A crystal with a specified longitudinal speed of sound from among crystals of space group P-3m1

Among 16 crystals of space group P-3m1, we searched for one with a longitudinal speed of sound of 5.4 km/s, within 0.2 km/s, calculating one candidate at a time with MACE at the MACE-MPA-0 level.

The mean nearest-neighbour distance of each candidate is known from earlier calculations and is listed in the following table.

| candidate | mean nearest-neighbour distance (Å) |
|---|---|
| HfTaMoC3 | 2.23 |
| Ba2SrNb3O9 | 2.23 |
| TiMnSb2 | 2.74 |
| Nb2VCN2 | 2.16 |
| Sr3Ta2NbO9 | 2.19 |
| LuScIn2O6 | 2.14 |
| AlIn2N3 | 2.24 |
| ZrTa2SiC2 | 2.30 |
| VMnAs2 | 2.50 |
| Ni5Pd | 2.49 |
| Ba2SrSn3O9 | 2.25 |
| Ba3CaRu2S9 | 2.60 |
| Sc2InN3 | 2.28 |
| TiNbN2 | 2.16 |
| Li2HfN2 | 2.11 |
| AuRhSn2 | 2.73 |

Earlier results for crystals of space group P-3m1 show that those with a larger mean nearest-neighbour distance mostly have a lower longitudinal speed of sound. This guides the choice among the candidates.

For the first candidate, Ba2SrSn3O9, the calculation gives 6.1 km/s.

With the result above the target, we turned to ZrTa2SiC2, whose mean nearest-neighbour distance of 2.30 Å is larger, and found 5.5 km/s.

Since this lies within the tolerance, this crystal is the one that was looked for, and two runs were needed in all.